This problem asks for the pressure that brings the mean nearest-neighbour distance of MnFe6Co (Pmm2) to 2.3693 Å, within 0.0020 Å. Each run is a PBEsol calculation in GPAW. Runs are possible at 0, 4, 8, 12 and 16 GPa, and at no intermediate or other setting.

At 0 GPa, the first calculation yields 2.3881 Å. The current value is too high. It is known that pressure usually brings the atoms closer together, so the search continues with 4 GPa, which yields 2.3789 Å. A straight line through the last two runs reaches the target at about 8.2 GPa. The nearest available setting is 8 GPa, which gives 2.3699 Å. This is within the tolerance, and the search ends here.